Which pressure gives the target lattice parameter c for Zr5CuPb3 (P6_3/mcm)

To find out which pressure brought the lattice parameter c of Zr5CuPb3 (P6_3/mcm) to 5.955 Å (within 0.002 Å), I did a series of calculations in MACE 0.3.16 with MACE-MPA-0. Runs were possible at 0, 0.5, 1 and 2 GPa and at no other settings.

The starting point was 0 GPa, and the run there gave 5.965 Å. Since pressure usually shortens the lattice parameters and the current value was too high, the next run went to 1 GPa. That run gave 5.942 Å.

The last two runs, joined by a straight line, pointed to about 0.43 GPa. The closest setting I could use was 0.5 GPa, and it gave 5.954 Å. That matched the target of 5.955 Å within the tolerance, so I stopped.

Here are all the runs described above, in the order I ran them:

| pressure (GPa) | c (Å) |
|---|---|
| 0 | 5.965 |
| 1 | 5.942 |
| 0.5 | 5.954 |